This section traces a search for the pressure at which the lattice parameter c of CsLuBr2Cl2 (R3m) equals 26.70 Å, within 0.04 Å, based on r2SCAN calculations performed in VASP. It should be kept in mind that the calculations were restricted to 0, 0.5, 1, 1.5 and 2 GPa.

A first calculation at 0 GPa gives a value of 27.13 Å. The current value is too high, and the physics offers a clear guide here: pressure usually shortens the lattice parameters. Following this, the search turns to 0.5 GPa, where the value is 26.90 Å. Fitting a straight line to the last two results gives an estimate of about 0.93 GPa. The nearest available choice is 1 GPa, where the calculation returns 26.68 Å. That result is close enough to the target, so no further runs are needed. In total the search took three runs.

The runs discussed so far are gathered below, arranged in the sequence in which they were performed.

```
pressure (GPa)  c (Å)
0               27.13
0.5             26.90
1               26.68
```